**Matching a set elastic constant C11 within a group of crystals that contain magnesium**

We search 13 crystals that contain magnesium for an elastic constant C11 of 346 GPa, within 10 GPa. Each candidate needs its own calculation. These use MACE-MPA-0 in MACE. Previous calculations provide the mean nearest-neighbour distance for all candidates. They are listed in the following table.

```
candidate       structure  mean nearest-neighbour distance (Å)
MgCd4O5               R3m                                 2.15
MgBe3O4              P3m1                                 1.67
Mg4SiGeSn2O12          R3                                 1.93
Mg3Hg5SeS7           P3m1                                 2.54
Mg6TeS5              P3m1                                 2.50
Mg2TiSiO6              R3                                 1.87
MgZn5Se6             P3m1                                 2.50
Y4MgP4O             P-43m                                 2.29
Mg2Zn2Ge3SnO12         R3                                 1.95
MgHfAl2O6          P4/mmm                                 1.97
MgZnO2              P-4m2                                 1.99
Mg3GaInO6             R3m                                 1.99
MgTeO                  R3                                 2.11
```

The choice is guided by earlier results for crystals that contain magnesium. In those, the mean nearest-neighbour distance and the elastic constant C11 mostly move in opposite directions. A larger mean nearest-neighbour distance therefore points to a lower elastic constant C11.

Mg3Hg5SeS7 is calculated first. Its elastic constant C11 is 72 GPa. Too low. We move to a smaller mean nearest-neighbour distance and choose Mg2TiSiO6 (1.87 Å). The result is 348 GPa. The value agrees with 346 GPa within the tolerance. So this crystal is the one we wanted.